Among 13 crystals of space group Pm that contain nitrogen, we looked for one with a band gap of 4.68 eV, within 0.10 eV. The band gap was calculated with PBE0@PBE in GPAW, candidate by candidate. Before these calculations, the structures were relaxed with PBE. For each candidate, the mean atomic mass was known in advance. The table gives it.

```
candidate	mean atomic mass (u)
ZrSi2N4	29
Hf2GeN4	69
Si3GeSn2N8	36
Si5PbN8	33
Si2GeN4	26
SiGeSn2C2N8	34
Zr3Si3N8	34
Si5GeN8	23
ZrSi5N8	25
HfGe5N8	47
Ga3InN4	48
Si2GeSn2CN8	35
ZrSi4GeN8	28
```

Earlier results for crystals of space group Pm that contain nitrogen showed a pattern. Those with a higher mean atomic mass mostly had a smaller band gap. This guided the choice.

1. A first calculation on SiGeSn2C2N8 gave a band gap of 2.84 eV.
2. The result was below the target. We chose Si5GeN8, whose mean atomic mass was lower at 23 u. It gave 6.15 eV.
3. We drew a straight line through the last two results. It reached the target at a mean atomic mass of about 28 u. The closest remaining candidate was ZrSi4GeN8 (28 u). It gave 4.60 eV.

This was the one. It met the target of 4.68 eV, and the search ended after three runs.